The target was an estimated Vickers hardness of 3.9 GPa, within 0.2 GPa, among 10 crystals that contain arsenic. Each candidate was calculated separately with PBEsol in VASP 6.6.1.

Earlier calculations had already given the bulk modulus of every candidate. These values were as follows.

<table>
<tr><th>candidate</th><th>bulk modulus (GPa)</th></tr>
<tr><td>AlIn4As3P2 (C2)</td><td>64.67</td></tr>
<tr><td>Ga5InAs6 (P3m1)</td><td>65.27</td></tr>
<tr><td>AlGaIn2As4 (P-42m)</td><td>62.75</td></tr>
<tr><td>Al2In2Sb3As (Cmm2)</td><td>51.23</td></tr>
<tr><td>Al5Sb3As2 (Imm2)</td><td>59.91</td></tr>
<tr><td>Ga2AsP (I-42d)</td><td>77.35</td></tr>
<tr><td>Al2InSb2As (Cm)</td><td>54.49</td></tr>
<tr><td>BAs (zinc blende)</td><td>140.81</td></tr>
<tr><td>AlIn3As4 (I-42m)</td><td>59.71</td></tr>
<tr><td>GaBAs2 (R3m)</td><td>91.82</td></tr>
</table>

The choice of candidates followed earlier results for crystals that contain arsenic, in which a higher bulk modulus mostly came with a higher estimated Vickers hardness.

1. The first candidate, Ga2AsP, gave an estimated Vickers hardness of 7.3 GPa.
2. A result that high called for a lower bulk modulus. The next candidate, AlIn3As4, with a bulk modulus of 59.71 GPa, gave 4.5 GPa.
3. A linear estimate from the last two results placed the target near a bulk modulus of 55.93 GPa. The closest remaining candidate was Al2InSb2As, at 54.49 GPa, which gave 4.3 GPa.
4. This was too high, so a crystal with a lower bulk modulus came next: Al2In2Sb3As, with 51.23 GPa. It gave 3.9 GPa.

Al2In2Sb3As gave 3.9 GPa, which met the target of 3.9 GPa, and the search ended after four runs.